We look for the share of Se replaced by S at which In2CdSe4 (I-4) has a band gap of 2.08 eV. A difference of 0.03 eV is allowed. The runs use HSE06 in VASP. The crystal structures were relaxed beforehand with r2SCAN. The available settings are 0, 25, 50, 75 and 100 %. Runs at any other setting are not possible.

The first setting is 75 %. It gives 2.33 eV.

This is too high. One run does not show which way to go, so we try 100 %. It gives 2.59 eV.

The linear estimate from the last two runs is about 51 %. The closest setting we can use is 50 %. There the result is 2.14 eV.

Still not there. We continue in the same direction to 25 %, which gives 2.01 eV.

No setting meets the target. The target of 2.08 eV lies between the results for 25 % and 50 %, which are neighbours. Neither result is within the tolerance. The closest is 50 %, with 2.14 eV. A straight line between the two results reaches 2.08 eV at about 38 %.